**How the strain along [0001] under uniaxial stress is chosen to give Zr3CN (R-3) a wanted transverse strain**

The task is to find the strain along [0001] under uniaxial stress at which Zr3CN (R-3) has a transverse strain of -0.41 %, within 0.04 %. For this, calculations are made with r2SCAN in the unnamed plane-wave code. Runs are restricted to a fixed set of settings, namely -1.6, -0.8, +0.8 and +1.6 %.

At +0.8 %, the first run gives -0.19 %. The result obtained so far is too high. This can be corrected by using the fact that a crystal that is stretched in one direction usually shrinks across it. On that basis +1.6 % is chosen, giving -0.38 %. The result is close enough to the target, -0.41 %, and no further runs are needed. In total, two runs were made.